We search 12 crystals that contain aluminium for one with a band gap of 4.0 eV, give or take 0.2 eV, running LDA in Quantum ESPRESSO for one candidate at a time. We take structures that were relaxed beforehand with PBEsol, not with the method of these calculations. We already have the mean atomic mass of each candidate, listed here:

```
candidate          mean atomic mass (u)
Sc2AlGaO6 (R3)                       28
AlInSbP (R3m)                        74
ScAlGaIn3N6 (Cm)                     48
Al2SbAs (F-43m)                      63
AlCoCu2 (P4mm)                       53
AlGaIn2O6 (P-6m2)                    42
ScAlO3 (R3m)                         24
AlGaIn4P6 (P1)                       62
Al3P2N (Imm2)                        26
Sc2AlGa3N6 (P3m1)                    34
Al5Cu (R-3c)                         33
ScAlGa2O6 (R3)                       31
```

Earlier results for crystals that contain aluminium show that those with a higher mean atomic mass mostly have a smaller band gap. This guides the choice of candidates. The calculation for Al5Cu, our first pick, gives 0.0 eV. Since the value is too low, we try ScAlO3, which has a lower mean atomic mass (24 u). Result: 4.0 eV. This is the crystal we want, and the search ends.